**Adjustment of biaxial strain in the (0001) plane to obtain a given volume per atom in CdHgTeS (P3m1)**

This section determines the biaxial strain in the (0001) plane at which the volume per atom of CdHgTeS (P3m1) reaches 31.47 Å³, within 0.03 Å³. The question is answered by calculations with SevenNet-l3i5 in SevenNet 0.13.0. For this purpose, computations are limited to the values -1.5, -1, -0.5 and 0 %.

The starting point is -1.5 %, which gives 30.92 Å³. It is known that stretching a crystal usually gives it more volume. As the value at this stage is too low, the search proceeds to -1 %, which gives 31.10 Å³. According to a linear estimate from the last two runs, the target lies at about +0.03 %. The calculation is carried out at 0 %, the nearest available setting, and produces 31.47 Å³. With this result the target of 31.47 Å³ is met within the tolerance, and the search is complete.